The aim is to find, among 11 crystals of space group Pmc2_1 that contain silicon, one with a density of states near the Fermi level of 0.293 states/eV per atom within 0.003 states/eV per atom. Candidates are calculated one by one using PBE in FLEUR. The geometries used here were obtained from an earlier relaxation with PBEsol.

Each candidate's mean atomic mass has already been determined and is shown in the following table.

```
candidate  mean atomic mass (u)
NiPdSi2                      55
ZrHfSi2                      81
CoCuSi2                      45
Ni2SiGe                      55
NiIrSiGe                     88
Pt2SiGe                     123
ZrTiSi2                      49
NiPtSi2                      77
NiPdSiGe                     66
NiPtSiGe                     89
Pd2SiGe                      78
```

For crystals of space group Pmc2_1 that contain silicon, earlier calculations indicate that a lower density of states near the Fermi level mostly accompanies a higher mean atomic mass. The candidates are ranked accordingly.

1. The first candidate is ZrHfSi2, with a calculated density of states near the Fermi level of 0.235 states/eV per atom.
2. Too low. The next choice is CoCuSi2, whose mean atomic mass of 45 u is lower, and it yields 0.299 states/eV per atom.
3. Linear estimate for the mean atomic mass at the target: about 48 u. Nearest remaining candidate: ZrTiSi2, at 49 u, giving 0.291 states/eV per atom.

This is the crystal the search was looking for, so it ends here.